The task is to find, among 13 crystals of space group R-3m, one with an elastic constant C11 of 220.3 GPa ± 20.0 GPa. Candidates are calculated one by one with MACE-MPA-0 in MACE 0.3.16.

For each candidate, the mean nearest-neighbour distance is already known from earlier calculations. The values follow.

```
candidate   mean nearest-neighbour distance (Å)
NbV4N5                                     2.05
Sc2AsSe                                    2.72
Co2RhIr                                    2.62
Mn2CdFe4Sn                                 2.58
Ti2Nb2MoC5                                 2.20
AlAuS2                                     2.36
Hf5As4C                                    2.58
CoPdIr2Si8                                 2.41
MnAl2B6                                    1.90
Cu3Au3Sn2                                  2.75
FeNiSi4                                    2.33
Fe2Co4SiSb                                 2.37
CaZrSb2                                    3.00
```

The candidates are crystals of space group R-3m. In earlier results for such crystals, a larger mean nearest-neighbour distance mostly went with a lower elastic constant C11. This rule guides the search.

1. The first candidate is Cu3Au3Sn2. Its elastic constant C11 comes out at 130.4 GPa.
2. That is too low. The next candidate has a smaller mean nearest-neighbour distance. It is Mn2CdFe4Sn, at 2.58 Å, and it gives 208.8 GPa.

This is the crystal that was sought. The search ends.